We have 12 crystals that contain cadmium. We want one with an effective hole mass of 1.397 mₑ, give or take 0.050 mₑ. Each candidate is calculated separately with rev-vdW-DF2 in Quantum ESPRESSO 7.5.

The next table shows one known value per candidate. It is the band gap, taken from earlier calculations.

```
candidate    structure  band gap (eV)
CdSnCl4           C2/m           2.80
CdSnI2Br2         C2/m           1.64
CdPb2Br6          P3m1           2.20
CdPSe3             R-3           1.05
Cd3Bi2S2Cl8       C2/m           2.65
Cd3SnBr8         P-6m2           1.40
CdPbCl4           P2/m           3.24
MgCdSn2O4           Pm           0.65
CdPbSeS            R3m           0.72
HfCdCl6           R-3m           3.72
CdPbSe2           P3m1           0.86
Mg2CdSnO4           Pm           0.56
```

For crystals that contain cadmium, a larger band gap mostly goes with a larger effective hole mass. Earlier results show this. It helps us pick the next candidate.

We start with CdPbSe2. The calculation gives 0.735 mₑ. The result is below what we want. We turn to CdSnI2Br2, which has a larger band gap of 1.64 eV. Its calculation gives 0.965 mₑ. A straight line through the last two results puts the target at a band gap of about 3.11 eV. Of the remaining candidates, CdPbCl4 comes nearest (3.24 eV), and it gives 1.428 mₑ. This crystal fits. The search is over.